The search looked for an estimated Vickers hardness of 7.1 GPa, within 0.5 GPa, among 9 crystals that contain aluminium. Each candidate was calculated in turn in UPET 0.3.1 at the PET-OMat-S level. Below, each candidate is listed with its formation energy, taken from earlier calculations.

| candidate | structure | formation energy (eV/atom) |
|---|---|---|
| AlGa2SbAs2 | I-4m2 | -0.29 |
| Al5Ga2N7 | R3m | -1.18 |
| AlIn7Sb2As6 | Pm | -0.20 |
| AlGaIn2Sb4 | Cm | -0.11 |
| Al2SbAs | P-4m2 | -0.28 |
| Al2Ga4As3P3 | P1 | -0.43 |
| Al2Ga3InN6 | R3 | -0.72 |
| AlBAs2 | P3m1 | 0.00 |
| AlGa2AsP2 | I-4m2 | -0.45 |

For crystals that contain aluminium, earlier results indicated that the estimated Vickers hardness was mostly lower where the formation energy was higher. This rule guided the search.

The calculation for AlGaIn2Sb4, the starting candidate, gave 3.3 GPa. A candidate with a lower formation energy was needed because the result was too low. Al2Ga4As3P3, with -0.43 eV/atom, gave 6.5 GPa. The straight line through the last two points reached the target at a formation energy near -0.49 eV/atom. The next candidate was therefore AlGa2AsP2, whose formation energy is -0.45 eV/atom. It gave 6.8 GPa. The search ended here, since this was the crystal that had been sought.